Finding the pressure that gives H4SeCN2 (Pmc2_1) its wanted minimum direct gap

For H4SeCN2 (Pmc2_1), we search for the pressure that brings the minimum direct gap to 2.585 eV, within 0.010 eV. Each run uses LDA in GPAW. We use crystal structures that HSE06+D3 relaxed beforehand. Only the settings 0, 1, 2 and 3 GPa are available for a run, and the search stays within them.

We start at 0 GPa and obtain 2.772 eV. The search starts at the end of the available range, but the value there is too high. As a result, every remaining candidate lies on one side, and 2 GPa comes next. It yields 2.618 eV. The last step goes the right way but not far enough, so we move on to 3 GPa. It gives 2.550 eV. The search ends without a setting that fits. The results for the neighbours 2 GPa and 3 GPa enclose the target of 2.585 eV, but each misses it by more than the tolerance. The best available choice is 2 GPa, which gives 2.618 eV, while a straight line between the two points reaches 2.585 eV at about 2.5 GPa.

The following table collects all the runs from this section in the order of calculation.

```
pressure (GPa)  minimum direct gap (eV)
0                                 2.772
2                                 2.618
3                                 2.550
```